At which biaxial strain in the (100) plane does the strain normal to the plane of As2Se3 (C2/m) reach -0.84 %, within 0.10 %? This is answered here by calculations with PBE+D3(BJ) in the unnamed code. For reference, the available settings are -2, -1, +1 and +2 %, and no others.

Starting at +1 %, the calculation gives -0.62 %. A value that is too high calls for a change of setting, and a crystal that is stretched in a plane usually gets thinner across it. The next choice is +2 %, with a result of -1.15 %. Neither +1 % nor +2 % gives a result within the tolerance, although the target of -0.84 % lies between them and they are neighbours. The closer of the two is +1 %, at -0.62 %. Linear interpolation puts the target at about +1.4 %.